At which biaxial strain in the (001) plane does the mean nearest-neighbour distance of Hf2SiSnO8 (I-4m2) reach 1.848 Å, within 0.002 Å? This is determined by calculations with LDA in SIESTA. No settings other than -3, -1.5, 0, +1.5 and +3 % were considered in the calculations.

First, a run at 0 % is performed, giving 1.834 Å. The next run used +1.5 %, which gave 1.842 Å. This setting was chosen on the side indicated by physics, since stretching a crystal usually moves its atoms apart and the preceding value was too low. The last two runs, joined by a straight line, place the target at about +2.6 %. At +3 %, the nearest setting available, 1.848 Å is obtained. This value lies within the tolerance, so the search was concluded after three runs.